From 8 crystals that contain selenium, a crystal with a volume per atom of 24.398 Å³, within 0.400 Å³, was sought. Each candidate was calculated individually with MACE-MPA-0 in MACE 0.3.16.

The following table gives the mean atomic mass of each candidate, which was available beforehand.

| candidate | mean atomic mass (u) |
|---|---|
| Cr3Se4 (C2/m) | 67.41 |
| Ta2Se5 (Cmmm) | 108.11 |
| SnSe (rock salt) | 98.84 |
| GaSe (I4/mcm) | 74.35 |
| RbLuSe2 (R-3m) | 104.59 |
| Ga4Tl4Te6SeS (Amm2) | 123.32 |
| Al2GaInSe6 (R3) | 71.23 |
| Cu3AsSe2S2 (P-42m) | 60.95 |

The choice was guided by earlier results for crystals that contain selenium, in which a higher mean atomic mass mostly went with a larger volume per atom.

A first calculation for Al2GaInSe6 yielded a volume per atom of 22.872 Å³.

The next candidate, GaSe, was chosen for its higher mean atomic mass of 74.35 u, because the previous value was too low. It gave 24.307 Å³.

This crystal met the requirement, and the search ended after two runs.